# Volume per atom across crystals that contain hafnium: search for a target value

I wanted to find which of 13 crystals that contain hafnium has a volume per atom of 15.8 Å³, within 0.4 Å³, calculating the volume per atom for one candidate at a time with PBE in VASP.

Known mean atomic mass of the candidates:

<table>
<tr><th>candidate</th><th>structure</th><th>mean atomic mass (u)</th></tr>
<tr><td>ZrHfN</td><td>Pmn2_1</td><td>94.6</td></tr>
<tr><td>ZrHf2MoO8</td><td>P2</td><td>56.0</td></tr>
<tr><td>Hf6GaPb</td><td>Pm-3</td><td>168.5</td></tr>
<tr><td>Hf2Ti3Mo3N8</td><td>Pm</td><td>56.3</td></tr>
<tr><td>Hf5CoSn3</td><td>P6_3/mcm</td><td>145.3</td></tr>
<tr><td>Hf2VC3</td><td>P2_1/m</td><td>74.0</td></tr>
<tr><td>Hf3V2Ga6</td><td>Pmmn</td><td>96.0</td></tr>
<tr><td>Hf3NbC2N2</td><td>Cm</td><td>85.1</td></tr>
<tr><td>HfW2MoN4</td><td>P3m1</td><td>87.3</td></tr>
<tr><td>ZrHf3O8</td><td>C2/c</td><td>62.9</td></tr>
<tr><td>Hf5CN4</td><td>I4/mmm</td><td>96.0</td></tr>
<tr><td>ZrHf2NbO8</td><td>P-4m2</td><td>55.8</td></tr>
<tr><td>Li2HfWO6</td><td>R3</td><td>47.2</td></tr>
</table>

To choose among the candidates, I rely on earlier results for crystals that contain hafnium, which show that those with a higher mean atomic mass mostly have a larger volume per atom.

My first calculation was for ZrHf2MoO8. It gave 14.0 Å³. To bring the value up, I picked Hf2VC3, with a higher mean atomic mass (74.0 u), and got 11.4 Å³. Against the rule of thumb, Hf2VC3 moved away from the target. Since the mean atomic mass does not decide everything, I carried on. To bring the value up, I picked Hf3V2Ga6, with a higher mean atomic mass (96.0 u), and got 16.9 Å³. From a straight line through the last two results, the target lies at a mean atomic mass of about 91.6 u. The run for ZrHfN, the nearest remaining candidate at 94.6 u, gave 15.8 Å³. This is the crystal the search was meant to find, and no further candidates need checking.